The aim is to find which of 13 crystals of three elements has a maximum zone-centre phonon frequency without LO shift of 1179 cm⁻¹, within 40 cm⁻¹. The maximum zone-centre phonon frequency without LO shift is calculated for one candidate at a time, with SevenNet-l3i5 in SevenNet. Each candidate's mean atomic mass is already available. The values are given below.

| candidate | structure | mean atomic mass (u) |
|---|---|---|
| Si2CO6 | C222 | 18 |
| Si2Ge3Sn | I-4m2 | 65 |
| CoCuRu2 | Pmmm | 81 |
| MgZnO2 | P3m1 | 30 |
| InCu2Ag | Pm | 87 |
| GeAsO3 | Fm-3m | 39 |
| Al2Pd9Ge | P-3m1 | 90 |
| TiCo4Mo | F-43m | 63 |
| HfNbF6 | Fm-3m | 48 |
| LaPO4 | Cmcm | 39 |
| Sn2CO | R-3m | 66 |
| LaAgO3 | R-3c | 59 |
| TaVSi4 | Amm2 | 57 |

For crystals of three elements, earlier results link mean atomic mass and maximum zone-centre phonon frequency without LO shift. Those with a higher mean atomic mass mostly have a lower maximum zone-centre phonon frequency without LO shift. This relation guides the choice.

1. The search starts with Al2Pd9Ge, which gives 237 cm⁻¹.
2. A result that is too low calls for a lower mean atomic mass. The candidate MgZnO2 has 30 u. It yields 509 cm⁻¹.
3. Being below the target, this calls for a candidate with a lower mean atomic mass. Si2CO6, at 18 u, gives 1220 cm⁻¹.

The search ended after three runs without a match. The results so far and the rule that guided the search place the wanted crystal at a mean atomic mass between 18 u and 30 u. None of the untried candidates has a mean atomic mass in that interval. The closest result was that of Si2CO6, at 1220 cm⁻¹.